**Screening gallium-doped crystals for a target substitution energy**

The goal is a substitution energy of 0.9 eV, within 0.1 eV. We test 12 gallium-doped crystals one by one, using PET-OMat-S+D3(BJ) in UPET. The table lists the change in volume per atom of each candidate, taken from earlier calculations.

| candidate | crystal structure | defect | change in volume (%) |
|---|---|---|---|
| CdCl2 | R-3m | Ga-doped, cell of 36 atoms | -1.23 |
| Mg3Zn3SeS5 | P3m1 | Ga-doped, cell of 48 atoms | 0.07 |
| Si3Ge3N8 | P-6 | Ga-doped, cell of 28 atoms | 0.82 |
| BSb | zinc blende | Ga-doped, cell of 54 atoms | 2.04 |
| Cu2ZnSnS4 | I-42m | Ga-doped, cell of 32 atoms | -1.60 |
| Al8BiAs7 | Pmm2 | Ga-doped, cell of 32 atoms | 0.07 |
| ZrHfSi2O8 | I-4 | Ga-doped, cell of 24 atoms | 2.87 |
| Al2InN3 | P3m1 | Ga-doped, cell of 36 atoms | 0.53 |
| MgZn3SeS3 | R3m | Ga-doped, cell of 32 atoms | 0.21 |
| YSc2InN4 | Pmmm | Ga-doped, cell of 32 atoms | -1.51 |
| Cd4Te3S | Pmm2 | Ga-doped, cell of 32 atoms | -0.64 |
| BaSi2 | Pnma | Ga-doped, cell of 24 atoms | 0.58 |

For gallium-doped crystals, change in volume per atom and substitution energy mostly rise together in earlier results. A larger change in volume per atom therefore suggests a higher substitution energy.

1. First, Ga-doped Al2InN3: the substitution energy is 1.8 eV.
2. This is too high, so a crystal with a smaller change in volume per atom is next: Ga-doped Cd4Te3S, with -0.64 %. It gives 0.3 eV.
3. Since the value is too low, we try Ga-doped Al8BiAs7. Its change in volume per atom of 0.07 % is larger. The result is 0.2 eV.
4. For Ga-doped Al8BiAs7, the value went the wrong way. The change in volume per atom alone does not decide the result. We continue. Since the value is too low, we try Ga-doped MgZn3SeS3. Its change in volume per atom of 0.21 % is larger. The result is 0.9 eV.

The result is close enough to 0.9 eV, so this is the crystal looked for.